We searched 12 crystals of space group I-4m2 for one with a minimum direct gap of 1.67 eV, within 0.08 eV, computing the minimum direct gap of each candidate in turn with r2SCAN+rVV10 in VASP 6.6.1. We took structures that had already been relaxed with r2SCAN. The mean atomic mass, already known for every candidate, is listed below.

```
candidate    mean atomic mass (u)
Cd4HgSe5                      105
Cd5TeSe2S2                     91
AlIn2SbAs2                     88
AlGa4P5                        46
ScTaSiGeO8                     38
Mg2Zn2CdTe5                    93
AlIn2Sb2As                     96
YScIn2N4                       52
ScGaIn2N4                      50
AlGa4N5                        38
ScAlIn2N4                      45
YAl2In2N5                      44
```

In earlier results for crystals of space group I-4m2, the minimum direct gap was mostly smaller where the mean atomic mass was higher. The search uses this as a guide.

We started with ScTaSiGeO8, which gives 4.59 eV. Too high, so a higher mean atomic mass was needed next. Cd4HgSe5, with a mean atomic mass of 105 u, yields 0.58 eV. The last two results, taken on a straight line, call for a mean atomic mass near 87 u, and the best match remaining, AlIn2SbAs2 with 88 u, gives 0.43 eV. With AlIn2SbAs2 the value moved the wrong way, so the mean atomic mass is not the only factor at work, and we carried on with the remaining candidates. Since the result is too low, we chose YScIn2N4, whose mean atomic mass is lower at 52 u, and obtained 1.69 eV. With this the target of 1.67 eV is met within the tolerance, and this crystal is the answer.